## Finding the biaxial strain in the (010) plane that gives Sc2AlInN4 (P2/m) the wanted volume per atom

I want to know at which biaxial strain in the (010) plane the volume per atom of Sc2AlInN4 (P2/m) comes to 10.7 Å³, within 0.1 Å³. To find out, I run PBE calculations in VASP. I can only run the calculation at the following settings: -3, -2, -1 and 0 %.

At 0 % the calculation gives 11.2 Å³. My result is too high at this point. Since stretching a crystal usually gives it more volume, the next setting should be -2 %. It gives 10.9 Å³. If I draw a straight line through the last two results, it meets the target near -3.3 %. I run the closest available setting, -3 %, and obtain 10.7 Å³. That meets the tolerance, and the search is complete.